**AlWS4 (Cmmm): adjusting shear strain between [100] and [001] to reach a required maximum zone-centre phonon frequency without LO shift**

We seek the shear strain between [100] and [001] for which the calculated maximum zone-centre phonon frequency without LO shift of AlWS4 (Cmmm) equals 431.77 cm⁻¹ within 1.00 cm⁻¹. All runs use optPBE-vdW in VASP. For this question, the available settings are 0, +1.8, +3.6 and +5.4 % only.

We begin at 0 %, which yields 422.92 cm⁻¹. Since the first run sat at the end of the available range and fell short of the target, the remaining candidates all lie on one side. +3.6 % is taken next and yields 432.01 cm⁻¹. This meets the target of 431.77 cm⁻¹ within the tolerance. The search is complete. If the runs are interpolated, the setting that gives exactly 431.77 cm⁻¹ is about +3.50 %.